## Search over the biaxial strain in the (0001) plane for a target in-plane stress of Pb3Se2S (P-3m1)

For Pb3Se2S (P-3m1), the biaxial strain in the (0001) plane was varied to bring the in-plane stress to 0.6 GPa, within 0.1 GPa. Each run was an r2SCAN calculation in VASP. Calculations could be done only for the settings -1.5, -0.75, +0.75 and +1.5 %, and no values between or beyond these were available.

The search began at -1.5 %, with a result of -1.2 GPa. At this point the value was too low. From physics, more stretching needs more tensile stress. Following this, +0.75 % was run next and gave 0.6 GPa. This was within the tolerance of the target, so the search ended.